The aim is to find, among 13 crystals of space group I4/mmm, one with a density of 6.175 g/cm³, within 0.200 g/cm³. Candidates are calculated one by one with r2SCAN in VASP.

The mean atomic mass of each candidate is already known:

| candidate | mean atomic mass (u) |
|---|---|
| LaOs2Si2 | 115.11 |
| Ba2ZnN2 | 73.61 |
| Cd4Sb2O | 101.31 |
| BaC2 | 53.78 |
| MgCu2 | 50.47 |
| Sc2InN3 | 41.13 |
| Al2Ni5Cu | 51.37 |
| TaAl2Pt | 107.50 |
| Sr3Mn2O7 | 40.39 |
| In2TeS2 | 84.27 |
| Hf2Mo | 150.98 |
| Cu8Ru | 67.72 |
| Ba2SrCaNb4O12 | 48.30 |

Earlier results for crystals of space group I4/mmm suggest that a higher mean atomic mass usually comes with a higher density. The search uses this. The search starts with Hf2Mo, which gives 12.705 g/cm³. Above the target. Cu8Ru has a lower mean atomic mass, 67.72 u, and gives 9.530 g/cm³. Since the value is too high, Sc2InN3 is tried next for its lower mean atomic mass of 41.13 u. It gives 5.738 g/cm³. Below the target. Ba2SrCaNb4O12 has a higher mean atomic mass, 48.30 u, and gives 6.000 g/cm³. This crystal meets the target of 6.175 g/cm³, and the search ends after four runs.